For Ta2Pb2O7 (Fd-3m), the task is to tune the pressure until the band gap is 1.50 eV to within 0.01 eV. The calculations were done with PBE in SIESTA. We can only run at 0, 3, 6 and 12 GPa, which means the closest match among those is the best we can report.

At 6 GPa, the first calculation comes out at 1.56 eV.

The value is above the target, but a single run doesn't show the direction. A second run at 3 GPa gives 1.59 eV.

Drawing a straight line through the last two results puts the target at roughly 12.0 GPa. The closest available setting, 12 GPa, gives 1.50 eV.

That sits within the tolerance of the target, so no further runs are needed. Total: three runs.